The question here is at which pressure the volume per atom of SrAl2PbO6 (P4/mmm) reaches 10.54 Å³, within 0.02 Å³. We answer it with PBEsol calculations in VASP 6.6.1. Only the settings 0, 1.5, 3 and 6 GPa can be computed, and the search is restricted to these values.

At 0 GPa, the first calculation gives 10.73 Å³.
The result so far is too high, and pressure lowers the volume per atom. On that basis the search continues with 3 GPa, which returns 10.54 Å³.
This meets the target of 10.54 Å³ within the tolerance, so no further runs are needed.